Search among films that contain magnesium for a given electron affinity

Which of these 9 films that contain magnesium reaches an electron affinity of 5.147 eV within 0.070 eV? Running them in turn with LDA in the unnamed code. Known from earlier runs: the mean nearest-neighbour distance of each candidate. See the table.

| candidate | crystal structure | film | mean nearest-neighbour distance (Å) |
|---|---|---|---|
| Mg2ZnCdO4(11-20) | P3m1 | 6.6 Å | 1.9181 |
| MgSnN2(11-20) | R3m | 6.7 Å | 1.9885 |
| MgSiO3(11-20) | R-3 | 9.4 Å | 1.7666 |
| Mg4SiGe(101) | P4/mmm | 14.5 Å | 2.6877 |
| MgV2O6(110) | C2/m | 6.4 Å | 1.7244 |
| MgSnTeS(11-20) | R3m | 14.2 Å | 2.6100 |
| Mg2CdHg2Te3S2(010) | Cm | 6.5 Å | 2.5567 |
| MgCdS2(11-20) | P3m1 | 4.0 Å | 2.3685 |
| MgCd3O4(10-10) | – | 12 Å, Mg at the surface | 2.0396 |

Among films that contain magnesium, earlier results link a larger mean nearest-neighbour distance to a smaller electron affinity in most cases. The choice follows this.

Run 1 is Mg2CdHg2Te3S2(010). Its electron affinity comes out at 4.110 eV. Under target, so smaller mean nearest-neighbour distance next. Candidate MgCd3O4(10-10), mean nearest-neighbour distance 2.0396 Å. Result: 4.919 eV. Linear estimate for mean nearest-neighbour distance: 1.8939 Å. Mg2ZnCdO4(11-20) is closest among those left, with 1.9181 Å. Value 4.236 eV. Wrong direction with Mg2ZnCdO4(11-20), despite its mean nearest-neighbour distance. Keep searching. Under target, so smaller mean nearest-neighbour distance next. Candidate MgV2O6(110), mean nearest-neighbour distance 1.7244 Å. Result: 5.105 eV. So this crystal meets the target of 5.147 eV. Search finished after four runs.